The aim was to find the share of Cd replaced by Mg at which the band gap of ZnCdO2 (P3m1) reached 0.4 eV, within 0.1 eV. This was determined by calculations with r2SCAN+D3(BJ)-ATM in the unnamed code. Calculations could be carried out only at 0, 33.3, 66.7 and 100 %.

The search began at 66.7 %, where the calculation gave 1.8 eV. The result was too high, and by itself it could not show the direction to take. A run at 33.3 % followed and gave 1.1 eV. Since the previous step had not gone far enough, the next run went on to 0 %. It gave 0.4 eV. With this value inside the tolerance, the search was complete after three runs.